# Selecting among crystals that contain oxygen by band gap

Out of 9 crystals that contain oxygen, one with a band gap of 0.4 eV is wanted, within 0.1 eV. The band gap of each candidate is calculated separately, with LDA in VASP. The crystal structures had been relaxed with HSE06 before these calculations were run.

Each candidate's mean atomic mass is already available and is shown in the table below.

```
candidate  structure  mean atomic mass (u)
SiGeN2O           Cc                  28.9
Cd4SiGeO8       P2/m                  48.5
ScTaPb2O6     P2_1/c                  73.6
CoSnO3           R-3                  45.1
ScNbO4        I4_1/a                  33.6
Ba2LaNbO6       C2/m                  60.2
Bi2SeO2       I4/mmm                 105.8
BaSrO4          Cmmm                  48.2
TiSi3O8         P3m1                  21.7
```

Among crystals that contain oxygen, a higher mean atomic mass has mostly gone together with a smaller band gap in earlier results, and the search uses this to choose the next candidate.

The search begins with BaSrO4. Its band gap is 2.3 eV. Since the value is too high, the next choice is ScTaPb2O6, with a higher mean atomic mass of 73.6 u. The result is 2.5 eV. For ScTaPb2O6, the value moved away from the target rather than toward it. The mean atomic mass is therefore not all that counts, and the search goes on. Since the value is too high, the next choice is Bi2SeO2, with a higher mean atomic mass of 105.8 u. The result is 0.4 eV. With this result, the search for a crystal near 0.4 eV is complete.